## Tuning the shortest interatomic distance of Nb (bcc) through the pressure

For Nb (bcc), I determine with PBEsol calculations in the unnamed plane-wave code the pressure at which the shortest interatomic distance comes to 2.785 Å within 0.007 Å. The settings available to me were -2, -1, 0, 3, 7, 15, 30, 50, 75 and 100 GPa, and I have no results in between.

A first calculation at 0 GPa results in 2.833 Å. At this point my result was too high. It is known that pressure usually brings the atoms closer together, so the next setting I chose was 50 GPa, and it yielded 2.657 Å. From a linear estimate based on the last two runs, I expect the target near 13.6 GPa. I run the closest available setting, 15 GPa, and obtain 2.766 Å. The last two runs, joined by a straight line, put the target at roughly 8.9 GPa. At 7 GPa, the nearest available setting, I find 2.799 Å. I end this search without a suitable setting. The target of 2.785 Å falls between the results of the neighbouring settings 7 GPa and 15 GPa, and both lie outside the tolerance. The better of them is 7 GPa, giving 2.799 Å. A straight-line estimate between them puts the target near 10.4 GPa.